Which biaxial strain in the (11-20) plane gives Ir (hcp) a Fermi velocity of 5.01 ×10⁵ m/s, to within 0.01 ×10⁵ m/s? Runs with OFR2 in VASP settle the question. For this task, you pick your runs from 0, +1.2, +2.4 and +3.6 % and from nothing else.

The first run, at 0 %, gives 5.28 ×10⁵ m/s. The first value is too high, and the setting behind it already lies at the edge of the range. The remaining candidates all lie on one side, and +2.4 % comes next. It yields 5.15 ×10⁵ m/s. Still short of the target, you push on to +3.6 %. The result is 5.01 ×10⁵ m/s. The value is within the tolerance, and the search ends after three runs.

All runs from the steps above appear in the next table, in the order in which they were made.

| strain (%) | mean Fermi velocity (×10⁵ m/s) |
|---|---|
| 0 | 5.28 |
| 2.4 | 5.15 |
| 3.6 | 5.01 |